**Screening crystals that contain oxygen by their transverse speed of sound**

In this example we ask which of 13 crystals that contain oxygen has a transverse speed of sound of 3.280 km/s, within 0.080 km/s. The transverse speed of sound is calculated for one candidate at a time, using r2SCAN in VASP. To guide the search we use the mean atomic mass, which is known for each candidate and shown in the following table.

| candidate | mean atomic mass (u) |
|---|---|
| CaGeO3 (cubic perovskite) | 32.14 |
| SrPbO3 (Imma) | 68.56 |
| CaCdO2 (P4/mmm) | 46.12 |
| SrCaO2 (P-3m1) | 39.92 |
| ScWO4 (Cmmm) | 48.80 |
| LaNbSi2O8 (I-4m2) | 34.66 |
| LaAlO3 (R-3c) | 42.78 |
| Bi2SeO2 (I4/mmm) | 105.79 |
| NbInO4 (P2/c) | 45.29 |
| YScO3 (Pmn2_1) | 36.37 |
| KClO3 (R3m) | 24.51 |
| SrO (zinc blende) | 51.81 |
| CaSnO3 (R-3) | 41.36 |

Earlier results for crystals that contain oxygen show that those with a higher mean atomic mass mostly have a lower transverse speed of sound. We use this trend to guide our choice.

A first calculation is made for SrO. The result is 1.882 km/s. The result lies below the target. We therefore turn to CaGeO3, which has a lower mean atomic mass of 32.14 u, and obtain 5.186 km/s. A linear estimate from the last two results suggests a mean atomic mass of roughly 43.49 u. Among those left, LaAlO3 is the nearest, at 42.78 u. Its result is 3.633 km/s. The last two results define a straight line, which reaches the target at a mean atomic mass of approximately 45.20 u. The remaining candidate nearest to this is NbInO4, with 45.29 u, and it gives 3.323 km/s. This is the crystal we were looking for, and the search ends here after four runs.